# Films that contain gallium: looking for a given band gap

Our goal is a band gap of 0.570 eV, within 0.050 eV, among 10 films that contain gallium. We run PBE in VASP 6.6.1 on one candidate at a time.

We start from the mean nearest-neighbour distance of each candidate, which earlier calculations provide. The table shows the values.

| candidate | crystal structure | film | mean nearest-neighbour distance (Å) |
|---|---|---|---|
| GaSb(100) | I-4m2 | 11.1 Å | 2.8976 |
| GaIn4As3P2(100) | Imm2 | 6.4 Å | 2.5731 |
| Ga2SbAs(11-20) | R3m | 6.4 Å | 2.5348 |
| Ga2SbP(100) | Pmn2_1 | 6.2 Å | 2.4403 |
| GaCuO2(11-20) | P6_3/mmc | 7.6 Å | 1.8800 |
| Al2GaIn2Sb5(100) | Imm2 | 4.5 Å | 2.6892 |
| GaAlN2(11-20) | P3m1 | 4.8 Å | 1.8523 |
| GaRu2P(100) | P2_1 | 4.8 Å | 2.3626 |
| Y2GaAu2Sn(10-10) | – | 8 Å, Ga at the surface | 2.7880 |
| Lu2Ga3In3(111) | – | 10 Å, In at the surface | 2.9381 |

The choice is guided by what earlier results show for films that contain gallium: where the mean nearest-neighbour distance is larger, the band gap is mostly smaller. We start with GaSb(100), which gives 0.000 eV. The value is below the target, so we go to a smaller mean nearest-neighbour distance. Ga2SbAs(11-20), with 2.5348 Å, gives 0.161 eV. We are below the target. The next crystal, GaRu2P(100), has a smaller mean nearest-neighbour distance (2.3626 Å) and gives 0.000 eV. The result for GaRu2P(100) breaks the rule of thumb, a reminder that the mean nearest-neighbour distance is not the only factor. The search continues. Since the result is too low, the next candidate should have a smaller mean nearest-neighbour distance. We take GaCuO2(11-20) (1.8800 Å) and get 0.593 eV. This crystal meets the target of 0.570 eV within the tolerance, so we stop after four runs.